The question addressed here is what biaxial strain in the (110) plane gives InBN2 (P-4m2) a mean nearest-neighbour distance of 1.779 Å, allowing a deviation of 0.001 Å. It is answered by calculations with PBEsol in VASP. Results can be obtained at -1, -0.5, 0, +0.5 and +1 %, but not at intermediate or further settings.

The first run, at +1 %, gives 1.782 Å.

The result up to this point is too high. Given that stretching a crystal usually moves its atoms apart, the setting +0.5 % is taken next, and it gives 1.779 Å.

This value meets the target within the tolerance, and the search is therefore complete.